At what biaxial strain in the plane normal to [001] does the band gap of Ga2O3 (corundum) reach 1.85 eV, within 0.03 eV? We answer this with PBE calculations in the unnamed plane-wave code. Runs are limited to 0, +0.75, +1.5, +2.25 and +3 %, and no intermediate settings are available.

We begin at +2.25 %, which gives 2.01 eV. Because this is above the target and one run cannot show the trend, a second run at +0.75 % is needed. It yields 2.28 eV.

The last two results define a straight line that meets the target at about +3.14 %. At +3 %, the nearest setting available, the value is 1.86 eV. This lies within the tolerance, and the search is complete after three runs in total.